The task: find one of 11 crystals that contain indium whose band gap is 0.7 eV, within 0.1 eV. We calculate candidates one by one with PBE in CP2K 2026.2. Before these calculations we relax all structures with r2SCAN.

The mean atomic mass needs no new calculation. The table shows it for each candidate.

| candidate | structure | mean atomic mass (u) |
|---|---|---|
| In3As2N | P3m1 | 85 |
| Al2InBN4 | P3m1 | 29 |
| Al2In3BN6 | P3m1 | 41 |
| AlInO3 | P6_3/mmc | 38 |
| GaInSe3 | P6_3/mmc | 84 |
| AlIn2N3 | C2/m | 50 |
| GaInAg2Se4 | P222_1 | 90 |
| InCuSn2 | P-6m2 | 104 |
| InPb4Te5 | I4/mmm | 158 |
| ScAlIn2N4 | Cm | 45 |
| La2MgInAg4 | P4/mmm | 106 |

For crystals that contain indium, earlier results link the two properties: when the mean atomic mass is higher, the band gap is mostly smaller. We choose candidates with this in mind.

We start with InPb4Te5. The result is 0.0 eV. The result lies below the target. The next candidate needs a lower mean atomic mass. We take La2MgInAg4 (106 u) and get 0.0 eV. Below the target. Next comes GaInSe3, with a lower mean atomic mass of 84 u. It gives 0.0 eV. We need a higher value, so we move to a lower mean atomic mass. AlIn2N3 has 50 u and gives 0.7 eV. This is the crystal we are looking for, so the search ends.